On the biaxial strain in the (001) plane required for a given maximum zone-centre phonon frequency without LO shift of BaSrHfTiO6 (Pmm2)

At what biaxial strain in the (001) plane does the maximum zone-centre phonon frequency without LO shift of BaSrHfTiO6 (Pmm2) reach 862.66 cm⁻¹, to within 6.00 cm⁻¹? This question is addressed here by calculations with LDA in VASP. The set of settings at which calculations were possible is limited to -4.5, -3, -1.5 and 0 %.

The first calculation, at 0 %, gives 816.72 cm⁻¹. A value that is too low at an extreme setting leaves only one direction open. Accordingly, −3 % was examined next, and it gave 909.70 cm⁻¹. The last two results, joined by a straight line, indicate a setting of about −1.5 %. The next run uses the closest available value, −1.5 %, and gives 865.86 cm⁻¹. This value meets the target of 862.66 cm⁻¹ within the tolerance, so no further runs are required.

For reference, the table below lists every run discussed so far, arranged in the order of execution.

\begin{tabular}{lr}
\hline
strain (\%) & max. phonon at Γ, no LO shift (cm⁻¹) \\
\hline
0 & 816.72 \\
-3 & 909.70 \\
-1.5 & 865.86 \\
\hline
\end{tabular}